**A target lattice parameter b among crystals of space group Ama2 that contain arsenic**

The target is a lattice parameter b of 8.2486 Å, with a tolerance of 0.0200 Å, and the candidates are 13 crystals of space group Ama2 that contain arsenic. Their lattice parameter b is calculated one by one with r2SCAN in VASP. The following table gives the mean atomic mass of each candidate, which is known beforehand.

```
candidate	mean atomic mass (u)
Zn2GeSnAs4	77.7
MgZnSn2As4	78.3
MgGa2SiAs4	61.4
CuAg2AsS4	60.3
Cd2SiSnAs4	83.9
Zn2SiGeAs4	66.4
Zn2SnPbAs4	94.5
Zn2SnPbSb2As2	106.3
ZnSiAs2	60.8
Al2Ga2SbAs2P	62.0
ZnGeAs2	72.0
ZnSnAs2	83.5
Zn2SiSnAs4	72.2
```

The choice was guided by a trend seen in earlier results for crystals of space group Ama2 that contain arsenic, namely that a higher mean atomic mass mostly comes with a larger lattice parameter b.

As a starting point, ZnGeAs2 is calculated, giving a lattice parameter b of 8.0106 Å. The value falls short of the target, and the search therefore moves to a higher mean atomic mass. For Cd2SiSnAs4, with a mean atomic mass of 83.9 u, the result is 8.5025 Å. By a linear estimate from the last two runs, the target lies at a mean atomic mass of about 77.8 u. The calculation for the nearest remaining candidate, Zn2GeSnAs4 with 77.7 u, gives 8.1504 Å. A linear estimate from the two most recent results places the target near a mean atomic mass of 79.4 u. Among the crystals left, MgZnSn2As4, with 78.3 u, is closest and yields 8.4205 Å. The search therefore ends here. Following the guiding rule and the values computed so far, a mean atomic mass between 77.7 u and 78.3 u would be expected for the crystal sought, although no untried candidate falls between these two values. The nearest result, against a target of 8.2486 Å, was 8.1504 Å for Zn2GeSnAs4.